The aim is to find, among 12 crystals of space group C2, a crystal with a band gap of 1.820 eV, allowing 0.200 eV. Calculations with PBE in Quantum ESPRESSO 7.5 are done for one candidate after another.

As a starting point, the following table gives the mean nearest-neighbour distance of each candidate, taken from earlier calculations.

| candidate | mean nearest-neighbour distance (Å) |
|---|---|
| Sc3GaIn2N6 | 2.2225 |
| SiGe2PbO8 | 1.7411 |
| Na4IrRuO6 | 2.1275 |
| Y2Sc2AlInN6 | 2.1925 |
| Li4IrRuO6 | 2.0491 |
| LiAlSiGeO6 | 1.7366 |
| TiSi3O8 | 1.6409 |
| Zr2Si3Ge | 2.6862 |
| Al7As4P3 | 2.4146 |
| Li8V2SbAsO12 | 2.0042 |
| In3Au7 | 2.8970 |
| K4IrRuO6 | 2.2197 |

For crystals of space group C2, earlier results indicate that the band gap is mostly smaller where the mean nearest-neighbour distance is larger. This relation helps in choosing which candidate to try.

A first calculation on Li8V2SbAsO12 yields 0.000 eV.

That falls short of the target, which points to a smaller mean nearest-neighbour distance. The next candidate is TiSi3O8 (1.6409 Å), and it yields 4.378 eV.

From a linear estimate based on the last two results, the target should lie at a mean nearest-neighbour distance near 1.8532 Å. The nearest remaining candidate, SiGe2PbO8 at 1.7411 Å, gives 1.680 eV.

The search thus ends with this crystal, which matches the target of 1.820 eV within the tolerance. In total it took three runs.